Here the question is which of 13 crystals that contain gold reaches a Grüneisen parameter of 2.73 within 0.05, answered by calculating one candidate at a time with PBEsol in Quantum ESPRESSO. For reference, the table below lists the bulk modulus of all candidates, taken from earlier calculations.

```
candidate,structure,bulk modulus (GPa)
Mg4AuRh3,Im-3m,121.7
Au3Rh,Cu3Au type,199.0
CsAu3Se2,P-3m1,13.5
AuSb2,Pa-3,87.0
TiAlAu2,Heusler,157.6
AlGaAu,half-Heusler,107.7
HfZnAu2,Heusler,159.9
MgAu,CsCl type,92.9
AuPt,P4/mmm,230.2
YAu2,I4/mmm,115.7
ScAu2,I4/mmm,139.9
ScInAu2,Heusler,121.2
ZrAu2,I4/mmm,168.5
```

Earlier results for crystals that contain gold show that those with a higher bulk modulus mostly have a larger Grüneisen parameter. This trend guided the choice of candidates.

To begin, Mg4AuRh3 is taken, giving a Grüneisen parameter of 1.82.

Below target. Next is AuPt, chosen for its higher bulk modulus (230.2 GPa), with the result 2.77.

Hence this crystal is the one being looked for, and no further candidates need to be examined.